## Selection among films that contain nitrogen by minimum direct gap

A crystal with a minimum direct gap of 2.301 eV within 0.080 eV is sought among 13 films that contain nitrogen. The calculations, performed one candidate at a time, employ PBEsol in the unnamed code. Earlier calculations provide the mean nearest-neighbour distance for every candidate, as summarised in the following table.

```json
[
  {"candidate": "Al3InN4(11-20)", "crystal structure": "P3m1", "film": "4.8 Å", "mean nearest-neighbour distance (Å)": 1.8653},
  {"candidate": "CdCN2(11-20)", "crystal structure": "R-3m", "film": "8.8 Å", "mean nearest-neighbour distance (Å)": 1.4875},
  {"candidate": "Cd2Ge2As3N(110)", "crystal structure": "–", "film": "8 Å, N at the surface", "mean nearest-neighbour distance (Å)": 2.2107},
  {"candidate": "In3P2N(11-20)", "crystal structure": "P3m1", "film": "5.9 Å", "mean nearest-neighbour distance (Å)": 2.3187},
  {"candidate": "GaN(11-20)", "crystal structure": "wurtzite", "film": "14.3 Å", "mean nearest-neighbour distance (Å)": 1.9132},
  {"candidate": "Ca2PN3(001)", "crystal structure": "Cmce", "film": "5.6 Å", "mean nearest-neighbour distance (Å)": 1.8541},
  {"candidate": "In2PN(110)", "crystal structure": "Pmc2_1", "film": "6.6 Å", "mean nearest-neighbour distance (Å)": 2.1830},
  {"candidate": "Sc2Al3GaN6(10-10)", "crystal structure": "–", "film": "9 Å, Sc at the surface", "mean nearest-neighbour distance (Å)": 1.9201},
  {"candidate": "CdGeN2(010)", "crystal structure": "Pna2_1", "film": "13.7 Å", "mean nearest-neighbour distance (Å)": 1.9295},
  {"candidate": "ZnCN2(110)", "crystal structure": "I-42d", "film": "12.4 Å", "mean nearest-neighbour distance (Å)": 1.4006},
  {"candidate": "Ga2AsN(11-20)", "crystal structure": "P3m1", "film": "9.0 Å", "mean nearest-neighbour distance (Å)": 2.0936},
  {"candidate": "Al3GaP2N2(11-20)", "crystal structure": "P3m1", "film": "3.5 Å", "mean nearest-neighbour distance (Å)": 1.9833},
  {"candidate": "AlAsN2O(010)", "crystal structure": "Cc", "film": "8.7 Å", "mean nearest-neighbour distance (Å)": 1.7281}
]
```

Earlier results for films that contain nitrogen show that those with a larger mean nearest-neighbour distance mostly have a smaller minimum direct gap. This tendency guides the choice of candidates.

Calculation of the minimum direct gap of Cd2Ge2As3N(110), the first candidate, gives 0.658 eV. The result being too low, the search proceeds to AlAsN2O(010), whose mean nearest-neighbour distance of 1.7281 Å is smaller. It returns 2.139 eV. With the result too low, CdCN2(11-20) is selected for its smaller mean nearest-neighbour distance (1.4875 Å). Its calculated value is 2.251 eV. Accordingly, this is the crystal in question, and the search ends here.